## Strain along [0001] under uniaxial stress required for a target minimum direct gap of MgZnO2 (R-3m)

The strain along [0001] under uniaxial stress is sought at which MgZnO2 (R-3m) has a minimum direct gap of 2.74 eV within 0.01 eV. Each run is a PBEsol calculation in FLEUR. Before these calculations, each structure was relaxed with PBE. Runs can be performed at -1.2, 0, +1.2 and +2.4 % and at no other setting.

The search begins at +2.4 %, giving 2.50 eV. With the first run at an extreme setting giving too low a value, the search can continue on one side only. It continues with +1.2 %, which gives 2.59 eV. A straight line through the last two runs reaches the target at about -0.8 %. The nearest available setting, -1.2 %, gives 2.74 eV. The result is within the tolerance, so the search stops here, after three runs.